## Memo: biaxial strain in the (0001) plane needed to reach a target band gap for GeC5 (P3m1)

Target: a band gap of 0.51 eV for GeC5 (P3m1), within 0.04 eV. The setting varied is biaxial strain in the (0001) plane, and the band gap is calculated with PBEsol using VASP. Runs are available only at -1.2, 0, +1.2 and +2.4 %.

A first calculation at +1.2 % returns 1.06 eV. A second point is needed to find the direction, as the value is too high. At +2.4 % it is 1.23 eV. Wrong direction. Moving to -1.2 %, on the other side, gives 0.49 eV. This lies within tolerance of the target of 0.51 eV, and the search ends after three runs.